We searched 13 crystals of space group Ibam for a minimum direct gap of 1.4 eV within 0.1 eV, running PBE in GPAW 26.7.0 on one candidate at a time. The table below lists the formation energy of each candidate from earlier calculations.

```
candidate,formation energy (eV/atom)
Na2ZnO2,-1.341
Ba2SeI2,-1.905
Ba2SI2,-1.955
ZnSnO3,-1.333
LiGaSe2,-0.839
Ba2I2O,-2.280
Sr2HgP2,-0.766
MgSiO3,-2.719
KAuS5,-0.344
Sr2CdP2,-0.862
Sr2ZnP2,-0.948
ZnSiO3,-2.173
KAuTe5,-0.262
```

In earlier results for crystals of space group Ibam, the minimum direct gap was mostly smaller when the formation energy was higher. The candidates were chosen with this in mind. The minimum direct gap of Sr2ZnP2, the first candidate, was 1.1 eV. This was too low, so the next candidate had a lower formation energy: ZnSnO3, at -1.333 eV/atom. It gave 1.4 eV. It met the target of 1.4 eV, so no further crystals were examined.